## Selecting from crystals that contain iron by volume per atom

We have 13 crystals that contain iron and want one with a volume per atom of 19.183 Å³, give or take 0.200 Å³. The volume per atom is obtained from PW91 calculations in VASP, for one candidate after another.

As a guide, the following table lists the mean atomic mass of each candidate, which is known beforehand.

```
candidate    structure  mean atomic mass (u)
ZnFeO2          P4/mmm                  38.3
FeNi3       Cu3Au type                  58.0
Fe7W             Im-3m                  71.8
GaFe3            Fm-3m                  59.3
FePd            P4/mmm                  81.1
FePd              R-3m                  81.1
ScNbFe2Mo2        Imm2                  73.6
AlFe         CsCl type                  41.4
VFe2Si         Heusler                  47.7
FeCu5Sn6           R-3                  90.5
FeRu         CsCl type                  78.5
SrFeO2          P4/mmm                  43.9
TiFe         CsCl type                  51.9
```

Earlier results for crystals that contain iron show that those with a higher mean atomic mass mostly have a larger volume per atom. This guides the choice of the next candidate.

We start with FePd (R-3m), whose volume per atom comes out as 13.926 Å³. That is too low, so next we take a crystal with a higher mean atomic mass: FeCu5Sn6, whose mean atomic mass is 90.5 u. It gives 19.105 Å³. That matches 19.183 Å³ within the tolerance, so this crystal is the one sought, found after two runs.